**The biaxial strain in the (001) plane that gives LiGaSeS (I2_12_12_1) a chosen in-plane stress**

At which biaxial strain in the (001) plane does the in-plane stress of LiGaSeS (I2_12_12_1) reach 0.160 GPa? A deviation of 0.030 GPa is allowed. The runs use CHGNet 0.3.0 in the chgnet package. The settings at which a calculation may be performed are restricted to -1.5, -0.75, +0.75 and +1.5 %.

Start at −0.75 %. The result is −0.166 GPa. So far the result was too low. It is known that more stretching needs more tensile stress. That pointed to +1.5 % as the next setting. The run gave 0.324 GPa.

A straight line through the last two runs reaches the target at about +0.75 %. The nearest available setting is +0.75 %. It gives 0.150 GPa. The value is close enough to the target. No further runs are needed.